Which biaxial strain in the (001) plane brings the volume per atom of Al4As3P (Cm) to 22.068 Å³? We accept results within 0.030 Å³. Each run is done with VASP 6.6.1 at the PBEsol level. The list of possible settings is fixed: -2.25, -1.5, -0.75 and 0 %. Runs at other settings are not possible.

Run 1 is at -2.25 % and gives 21.677 Å³. So far the result is too low. From physics, stretching a crystal usually gives it more volume. The next setting is chosen on the side this points to. -1.5 % gives 21.877 Å³. A straight line through the last two runs reaches the target at about -0.78 %. The nearest available setting is -0.75 %, which gives 22.075 Å³. That is within the tolerance of the target. The search ends here.